**Screening of crystals that contain molybdenum by formation energy**

Among 13 crystals that contain molybdenum, a crystal with a formation energy of -2.58 eV/atom is sought, within a tolerance of 0.04 eV/atom. Each candidate is calculated in turn, with rev-vdW-DF2 in Quantum ESPRESSO 7.5. From previous calculations, the following values of the volume per atom are known for the candidates.

\begin{tabular}{lrr}
\hline
candidate & structure & volume per atom (Å³) \\
\hline
MoSnS4 & P-6m2 & 20.11 \\
Nb2ReMoS8 & Pmm2 & 18.33 \\
ZrMoSe4 & P-6m2 & 22.82 \\
WMoSe4 & P-3m1 & 20.61 \\
ReW2MoSe8 & Pmm2 & 20.54 \\
Mo3SnS8 & P-6m2 & 18.97 \\
HfMoPb2S4 & P-6m2 & 22.50 \\
ReMoTe4 & Cm & 25.96 \\
MoTe2 & CdI2 type & 25.70 \\
MoBiI & P-6m2 & 25.72 \\
TiMo4Te6Se4 & P3m1 & 23.60 \\
HfAg2MoF12 & Cmmm & 15.65 \\
Mo2TeS3 & P3m1 & 19.59 \\
\hline
\end{tabular}

Previous results for crystals that contain molybdenum point to a common tendency, namely that a larger volume per atom mostly accompanies a higher formation energy. This informs the choice. First, Nb2ReMoS8 was calculated, giving -0.99 eV/atom. The value lies above the target. The next calculation was for HfAg2MoF12, which has a smaller volume per atom (15.65 Å³), and the result was -2.60 eV/atom. This identifies the crystal in question, and no further candidates were examined.